Search over biaxial strain in the (110) plane for Ba2ZrSnO6 (P4/mmm). Goal: band gap = 5.391 eV within 0.040 eV. Runs: HSE06@PBE, GPAW. Input structures: relaxed with PBEsol. Runs are available only at -2.4, -1.2, 0, +1.2 and +2.4 %.

The first calculation, at 0 %, gives 5.193 eV. To see which way to go from a value that is too low, run at +1.2 %. It gives 4.992 eV. A line through the last two results gives about -1.2 %. Nearest setting is -1.2 %, result 5.378 eV. This is within the tolerance around the target of 5.391 eV, so the search ends here after three runs.